Search over biaxial strain in the (010) plane for WMo3Te6S2 (Imm2). Goal: band gap = 0.50 eV within 0.02 eV. Runs: rev-vdW-DF2, VASP 6.6.1. Runs are available only at 0, +0.5, +1 and +1.5 %.

The first calculation, at +1.5 %, gives 0.39 eV.

Result of the first run is below the target. That run already sat at the limit of the range, so the search can only move one way. +1 % gives 0.47 eV.

Continue further, to +0.5 %: 0.55 eV.

No setting meets the tolerance. +0.5 % and +1 % are neighbouring settings and the target of 0.50 eV lies between their results, but neither is close enough. Closest: +1 %, at 0.47 eV. Linear interpolation between the two reaches the target at about +0.81 %.

Run list, in order of execution:

```
strain (%)  band gap (eV)
1.5                  0.39
1                    0.47
0.5                  0.55
```